This study searches 9 crystals with the zinc-blende structure for a mean nearest-neighbour distance of 1.877 Å within 0.030 Å. Each candidate is evaluated in turn with PBEsol+D3 as implemented in SIESTA. Known values of the mean atomic mass for all candidates are summarised as follows.

| candidate | mean atomic mass (u) |
|---|---|
| CuI | 95.2 |
| GaSb | 95.7 |
| InN | 64.4 |
| InSb | 118.3 |
| InP | 72.9 |
| CdTe | 120.0 |
| InAs | 94.9 |
| SiC | 20.0 |
| GaAs | 72.3 |

Among crystals with the zinc-blende structure, previous calculations show that a higher mean atomic mass generally accompanies a larger mean nearest-neighbour distance. The selection is informed by this correlation. We begin with InN, for which the mean nearest-neighbour distance is 2.169 Å. With the value too high, a lower mean atomic mass is sought, and SiC (20.0 u) is selected. It returns 1.891 Å. This crystal thus satisfies the target, and the search ends after two runs in total.